**Finding the biaxial strain in the (0001) plane that gives WSiC2 (P6_3mc) a prescribed volume per atom**

Calculations with PET-OMat-S in UPET 0.3.1 are used to determine the biaxial strain in the (0001) plane at which the volume per atom of WSiC2 (P6_3mc) equals 11.98 Å³, within 0.04 Å³. Only a limited set of settings is available for the calculations, namely -1.5, 0, +1.5 and +3 %.

The first run, at 0 %, gives 11.73 Å³.

It is known that stretching a crystal usually gives it more volume. With the current value too low, the setting is therefore moved to +3 %, and 12.20 Å³ is obtained.

From a linear estimate based on the last two results, the target should be reached near +1.6 %. The run is therefore made at +1.5 %, the closest setting available, and 11.98 Å³ is obtained.

The target of 11.98 Å³ is thus met within the tolerance, and the search is complete after three runs.